## Screening crystals of space group P4/mmm for a specified shear modulus

Among 12 crystals of space group P4/mmm, we seek a shear modulus of 27.3 GPa, allowing a deviation of 3.0 GPa. Calculations with PET-MAD-S 1.6 in UPET 0.3.1 proceed one candidate at a time. Previous calculations provide the mean nearest-neighbour distance of all candidates, and the following table summarizes them.

| candidate | mean nearest-neighbour distance (Å) |
|---|---|
| GaH2F | 1.764 |
| CuPbPF | 2.278 |
| RbCu4Te3 | 2.737 |
| Rb5ICl4 | 3.356 |
| CsGeI2Cl | 3.042 |
| Ca2SnPCl3 | 2.803 |
| HgPbTe2 | 3.162 |
| RhW | 2.743 |
| ZrAg | 3.029 |
| LaPd2Sn | 3.045 |
| ZrHfB2 | 2.432 |
| Li3TlTeSe2 | 2.816 |

The choice of the next candidate follows a trend seen in earlier results for crystals of space group P4/mmm: a larger mean nearest-neighbour distance mostly comes with a lower shear modulus.

For Rb5ICl4, our first candidate, the calculation yields 6.9 GPa. This result is too low, so we turn to a crystal with a smaller mean nearest-neighbour distance: HgPbTe2, whose mean nearest-neighbour distance is 3.162 Å. It gives 18.3 GPa. Drawing a straight line through the two latest results, we expect the target at a mean nearest-neighbour distance of roughly 3.009 Å. ZrAg, with 3.029 Å, lies nearest among the rest. It yields 24.8 GPa. With this crystal the search reaches its goal. It takes three runs in all.